It is to be determined at which pressure the density of states near the Fermi level of Si3C (R3m) is 0.337 states/eV per atom, with a tolerance of 0.005 states/eV per atom. PBEsol calculations in GPAW are used for this. Runs are possible at 0, 5, 10, 15 and 20 GPa and at no other settings.

A first run was made at 0 GPa, giving 0.230 states/eV per atom. The first run used an extreme setting and gave too low a value. The search can therefore proceed in one direction only, and 10 GPa is selected next. The result is 0.241 states/eV per atom. The direction of the last step was correct, but it did not go far enough. At 15 GPa, further on, 0.252 states/eV per atom was obtained. Since the last step moved in the right direction but fell short, a run further on, at 20 GPa, was made and gave 0.336 states/eV per atom. The value is accepted, since it falls within the tolerance of the target. The search ends after four runs.